We ask at which pressure the band gap of Y2HfGeO7 (Cm) reaches 2.09 eV, within 0.01 eV. We answer this with PBE calculations in the unnamed plane-wave code. Calculations are available only at 0, 2.5, 5, 7.5 and 10 GPa.

At 2.5 GPa, the first calculation yields 2.14 eV. The first value is too high. To learn which way to move, we run at 7.5 GPa. This gives 2.19 eV. A linear estimate places the target near -2.5 GPa. The closest available setting is 0 GPa. The run gives 2.09 eV. It matches 2.09 eV within the tolerance. The search ends after three runs.

All runs are listed below in the order in which they were made.

```
pressure (GPa)  band gap (eV)
2.5                      2.14
7.5                      2.19
0                        2.09
```